Search for the biaxial strain in the (110) plane that yields a specified band gap in LiH2N (I-4)

Calculations with PBEsol, performed in the unnamed plane-wave code, are used to find the biaxial strain in the (110) plane that brings the band gap of LiH2N (I-4) to 3.45 eV within 0.01 eV. The settings accessible to the calculations are restricted to -4.5, -3, -1.5 and 0 %.

A first run at 0 % gives 3.26 eV. Since the value at the extreme setting used first was too low, the search was continued on the only remaining side, with -1.5 %. A value of 3.34 eV was obtained. The straight line through the two latest values crosses the target at roughly -3.6 %. Accordingly, -3 % is chosen as the nearest available setting, and 3.41 eV is obtained. The last two runs define a straight line that meets the target near -3.9 %. The closest setting that can be used is -4.5 %, which gives 3.46 eV. The target value, 3.45 eV, is thus reached within the tolerance, and the search was stopped.